A search over films that contain copper for a given work function

Which of 13 films that contain copper has a work function of 4.2 eV, within 0.1 eV? The work function is calculated for one candidate at a time, with revPBE in SIESTA 5.4.2. The following table gives the mean nearest-neighbour distance of the candidates, as obtained in earlier calculations.

| candidate | crystal structure | film | mean nearest-neighbour distance (Å) |
|---|---|---|---|
| Cu2AgSn(010) | P2_1/m | 8.9 Å | 2.7127 |
| LaCuSbO(101) | P4/nmm | 7.6 Å | 2.4135 |
| La3InCu6Au2(110) | – | 7 Å, Au at the surface | 2.8018 |
| LaInCu2(110) | – | 7 Å, In at the surface | 2.8417 |
| CoCu2(0001) | P-3m1 | 12.7 Å | 2.5414 |
| NiCuAuPt3(100) | – | 9 Å, Ni at the surface | 2.5817 |
| CuAu2Pt3(100) | – | 9 Å, Au at the surface | 2.7190 |
| InCuAuPt3(100) | – | 9 Å, In at the surface | 2.7039 |
| CuAgAuPt3(100) | – | 9 Å, Ag at the surface | 2.7130 |
| Cu2AuO6(001) | – | 7 Å, Cu at the surface | 2.0278 |
| La3Sc2InCu6(110) | – | 7 Å, Sc at the surface | 2.8722 |
| Cd5Cu2Ag3(11-20) | – | 8 Å, Cu at the surface | 2.7537 |
| La3InCu6Pd2(110) | – | 7 Å, Pd at the surface | 2.7803 |

Earlier results for films that contain copper show that those with a larger mean nearest-neighbour distance mostly have a smaller work function. This guides the choice of the next candidate.

1. Starting with NiCuAuPt3(100), the work function is found to be 4.4 eV.
2. The value is above the target, which points to a larger mean nearest-neighbour distance. Accordingly, InCuAuPt3(100) (mean nearest-neighbour distance 2.7039 Å) is calculated and gives 4.2 eV.

Since this is within the tolerance, this crystal is the one that was looked for.